**Finding, among crystals that contain zirconium, a crystal that meets a required shear modulus**

The question here is which of 10 crystals that contain zirconium has a shear modulus of 40.9 GPa, within 4.0 GPa. The shear modulus is calculated with PBE in the unnamed code, for one candidate at a time.

For each of the candidates, the volume per atom has been determined in previous calculations. The values are as follows.

```
candidate   structure  volume per atom (Å³)
Zr3Sn3N8          P-6                17.394
Zr3GeO8          C222                13.633
Zr4Te3SO4          R3                18.112
NaLaZr2O6      P4/mmm                14.144
Zr3TiO8          C222                13.834
Zr2AsP3S12         Pm                26.222
ZrHfSi2O8       I-4m2                11.128
ZrMoN2           R-3m                11.085
CaZr2PbO6        Cmmm                13.984
ZrTi5N6          C2/m                10.031
```

Earlier results for crystals that contain zirconium show that those with a larger volume per atom mostly have a lower shear modulus. This guides the choice among the candidates.

The first candidate is ZrTi5N6, whose shear modulus comes out as 174.2 GPa. Since the result exceeds the target, we turn to a larger volume per atom and take Zr2AsP3S12, with 26.222 Å³, which gives 10.6 GPa. This is too low, so a crystal with a smaller volume per atom comes next: Zr4Te3SO4, whose volume per atom is 18.112 Å³. It gives 38.4 GPa. The value lies within the tolerance, so this is the crystal the search was meant to find.